Using PBE in the unnamed plane-wave code, the biaxial strain in the (001) plane is varied until the mean nearest-neighbour distance of Al3Cu4PtRu4 (Cm) lies within 0.002 Å of 2.430 Å. The available settings were limited to -2, -1, 0, +1 and +2 %.

With the setting at +2 %, the first result is 2.446 Å. So far the result is too high, and because stretching a crystal usually moves its atoms apart, the search moves to 0 %. There the calculation gives 2.429 Å.

With this value inside the tolerance, the search stops after two runs. For exactly 2.430 Å, interpolation between the runs gives about +0.12 %.